Which of the 15 crystals that contain zinc has a minimum direct gap of 2.4 eV? A result within 0.1 eV is accepted, and the minimum direct gap is obtained for each candidate separately from PBEsol calculations in GPAW 26.7.0. Before the values were computed, the structures were relaxed with r2SCAN.

For all candidates, the mean atomic mass is known in advance. The values are as follows.

| candidate | structure | mean atomic mass (u) |
|---|---|---|
| Zn2TeSe | P3m1 | 84.33 |
| MgZnTe2 | P3m1 | 86.22 |
| ZnBeS2 | R3m | 34.63 |
| ZnCd3Te2Se2 | Cm | 101.97 |
| ZnCu2SiS4 | I-4 | 43.60 |
| ZnCd3Te4 | Pm | 114.13 |
| Zn2SeS | P3m1 | 60.45 |
| Mg3ZnSi2Sn2O12 | P1 | 31.19 |
| ZnBeTe2 | P3m1 | 82.40 |
| ZnCu2SiTe4 | I-42m | 91.37 |
| ZnAlNO | Pmc2_1 | 30.59 |
| ZnCd3Te2Se2 | P3m1 | 101.97 |
| ZnSnPbSe4 | I-4 | 101.02 |
| Mg2Zn3O5 | Imm2 | 32.47 |
| ZnSnO3 | R3c | 46.42 |

For crystals that contain zinc, earlier results indicate that the minimum direct gap is mostly smaller where the mean atomic mass is higher. This trend is used in choosing the next candidate.

The first candidate is ZnCd3Te2Se2 (P3m1), and its minimum direct gap is found to be 0.2 eV.

As the result is too low, ZnAlNO is taken next, its mean atomic mass of 30.59 u being lower. The calculation gives 2.3 eV.

For ZnAlNO, a value of 2.3 eV is found, which meets the target. The search is therefore complete after two runs.